Which of 12 point defects in crystals that contain sulfur has a change in volume per atom of -1.194 %, within 0.200 %? We calculate the change in volume per atom with PBEsol in VASP 6.6.1, one candidate at a time.

For each candidate, the distance to the site's neighbours is available from earlier calculations:

| candidate | crystal structure | defect | mean distance to neighbours (Å) |
|---|---|---|---|
| CuS | P6_3/mmc | P-doped, cell of 36 atoms | 2.19 |
| Mg6ZnS7 | R-3m | 16.7% Al | 2.50 |
| InAgSeS | R3m | Bi-doped, cell of 28 atoms | 2.92 |
| Sn4Se5S3 | Cm | N-doped, cell of 24 atoms | 2.13 |
| Zn2CdSeS2 | P3m1 | Li-doped, cell of 24 atoms | 2.41 |
| Zn2SeS | P3m1 | 16.7% P | 2.36 |
| ZnS | P6_3mc | 6.25% Au | 2.42 |
| MgCdSeS | R3m | 25% Br | 2.82 |
| Cu10Hg2Sb4S13 | I-42m | Zn-doped, cell of 29 atoms | 2.34 |
| Ti2CuS4 | spinel | Pt-doped, cell of 28 atoms | 2.39 |
| Te2S | C2 | P-doped, cell of 24 atoms | 2.10 |
| LiPt2S3 | R-3m | 12.5% Co | 2.19 |

Among point defects in crystals that contain sulfur, a larger distance to the site's neighbours has mostly gone with a larger change in volume per atom in earlier results. This guides which candidate to try next. We start with Zn-doped Cu10Hg2Sb4S13, which gives 1.215 %. The value is too high. P-doped Te2S, whose distance to the site's neighbours is smaller at 2.10 Å, comes next and gives -2.970 %. The result lies below the target, so we pick LiPt2S3 with 12.5% Co, whose distance to the site's neighbours of 2.19 Å is larger. Its result is -1.109 %. That is within the tolerance, so the search ends with this crystal.